Which pressure gives Nb2SnO6 (P-3m1) a minimum direct gap of 1.73 eV within 0.02 eV? Calculations with GLLB-SC in GPAW 26.7.0 answer this. The geometries come from a prior relaxation with r2SCAN. Runs are restricted to 0, 2, 4 and 6 GPa, with no intermediate settings possible.

The search begins at 6 GPa, with a result of 1.58 eV. Since the first run, at the extreme setting, came out too low, the search can only move in one direction. 2 GPa comes next and gives 1.87 eV. The last two runs, joined by a straight line, point to about 3.9 GPa. At 4 GPa, the nearest setting available, the result is 1.73 eV. That matches the target of 1.73 eV within the tolerance, and the search stops here.

The runs, in the order in which they were made:

\begin{tabular}{lr}
\hline
pressure (GPa) & minimum direct gap (eV) \\
\hline
6 & 1.58 \\
2 & 1.87 \\
4 & 1.73 \\
\hline
\end{tabular}